For CsLi3S2 (P-3m1), the task is to tune the share of Li replaced by Au until the effective hole mass is 0.646 mₑ, within 0.100 mₑ. Each setting is calculated with LDA in SIESTA. Before these calculations, the structures had already been relaxed with PBE. We can run the calculation at 0, 33.3, 66.7 and 100 %, but not at settings between these values.

The search begins at 66.7 %, with a result of 1.005 mₑ. This is too high. A single run says nothing about which way the value moves, so we tried 0 % as well and got 2.610 mₑ. The last step went the wrong way, so the next run is at 100 %, on the other side. It gives 0.667 mₑ. That meets the target of 0.646 mₑ within the tolerance, which ends the search after three runs.